Identifying a crystal with a given formation energy among crystals that contain tantalum

We search 13 crystals that contain tantalum for one with a formation energy of -0.67 eV/atom within 0.10 eV/atom, calculating formation energy with PBEsol in VASP for one candidate at a time. Prior values of mean atomic mass for every candidate are given in the table below.

```
candidate,mean atomic mass (u)
TiTaSi2 (P4/mmm),71.25
TaCrMo2N4 (P-6m2),60.11
HfTaNi6 (P-6m2),88.95
TaRuN2 (P-6m2),77.51
TaAlOs2 (Heusler),147.10
Li4TaNb3O12 (R3),33.97
Li2TaNbO6 (I4mm),38.37
Ta3Ru5W2 (P4/mmm),141.59
Ba2ZrTaO6 (Fm-3m),64.28
TaMoN (I-4m2),96.97
TaAlPt (half-Heusler),134.34
Ta3GeN (Cmcm),125.90
Ti3Ta3Si2C4 (P3m1),65.89
```

Previous results for crystals that contain tantalum establish a tendency for the formation energy to be higher where the mean atomic mass is higher. The search makes use of this. Starting with TaMoN, the formation energy is -0.78 eV/atom. The last value lies below the target. Moving to a higher mean atomic mass, TaAlPt (134.34 u) is calculated, and -0.66 eV/atom is obtained. The crystal therefore matches the target of -0.67 eV/atom within tolerance, after two runs.